### Selecting crystals that contain oxygen by density

The task is to identify which of 9 crystals that contain oxygen has a density within 0.100 g/cm³ of 7.309 g/cm³, calculating the density with PET-OMat-S in UPET for one candidate at a time. The mean atomic mass of each candidate is known in advance:

| candidate | mean atomic mass (u) |
|---|---|
| Ta3WO8 (Cmmm) | 71.22 |
| Ba2CoWO6 (Fm-3m) | 61.34 |
| Pd2PbO3 (Cmmm) | 78.01 |
| BaZrHfPbO6 (Pmmm) | 71.02 |
| EuGaO3 (C2/m) | 53.94 |
| FeNi3O4 (Pm-3m) | 36.99 |
| Ca2TiMnO6 (P4/mmm) | 27.90 |
| La2TiInO6 (P4/mmm) | 53.65 |
| V2GaAgO6 (P4/mmm) | 37.55 |

Earlier results for crystals that contain oxygen show that those with a higher mean atomic mass mostly have a higher density. This guides the choice of candidates.

For EuGaO3, the first candidate, the density comes out at 6.229 g/cm³. Since the value is below the target, the next candidate has a higher mean atomic mass: Ba2CoWO6 at 61.34 u, giving 7.308 g/cm³. This value matches the target of 7.309 g/cm³ within the tolerance, so the search ends with this crystal.